In this exercise, the minimum direct gap of 14 crystals of four elements is calculated one candidate at a time, using LDA in GPAW, until one comes within 0.070 eV of 2.064 eV. The geometries come from an earlier relaxation with r2SCAN+rVV10. Each candidate is listed below together with its mean atomic mass, which is known in advance.

| candidate | structure | mean atomic mass (u) |
|---|---|---|
| GeSnBi4Te8 | C2/m | 146 |
| GeSnTeSe | Pmc2_1 | 99 |
| Mo4Te4Se3S | Pm | 97 |
| MgSnP2S6 | C2 | 40 |
| GeBiSbTe4 | C2/m | 131 |
| GeSnSeS | P2_1/m | 76 |
| Ge2Sn2Te3Se | Pm | 106 |
| GeBi4Te6S | P-3m1 | 142 |
| TaSn2BiO6 | Pmm2 | 72 |
| InGeBi3Se7 | P3m1 | 114 |
| Sr2TaBiO6 | Pmm2 | 66 |
| GeBi3SbTe7 | P3m1 | 143 |
| ZrSn2Se3S3 | Cm | 74 |
| Pb4TeSeS2 | Pm | 137 |

Previous work on crystals of four elements shows that a higher mean atomic mass mostly comes with a smaller minimum direct gap, which gives us a sensible order in which to try the candidates.

Our first candidate, ZrSn2Se3S3, gives 0.516 eV. The result is below the target, so we move to a crystal with a lower mean atomic mass. We choose MgSnP2S6 (40 u), which gives 2.058 eV. This crystal meets the requirement, so no further candidates need to be checked.